We want to find the pressure at which Co (fcc) has a Drude plasma energy of 7.495 eV, to within 0.010 eV, using PBE in VASP. Because runs can only be done at 0, 5, 10 and 20 GPa, the question has to be settled at one of these settings.

The search begins at 0 GPa, where the value is 7.424 eV. Since the extreme setting we began with gave a value that was too low, the search could only proceed in one direction. Running 10 GPa next gave 7.569 eV. From a straight line through the previous two points, the target should lie at roughly 4.9 GPa. Running at the nearest setting, 5 GPa, gives 7.501 eV. The result is within the tolerance, which completes the search after three runs.

Taken together, the calculations above make up the following sequence of runs.

| pressure (GPa) | Drude plasma energy (eV) |
|---|---|
| 0 | 7.424 |
| 10 | 7.569 |
| 5 | 7.501 |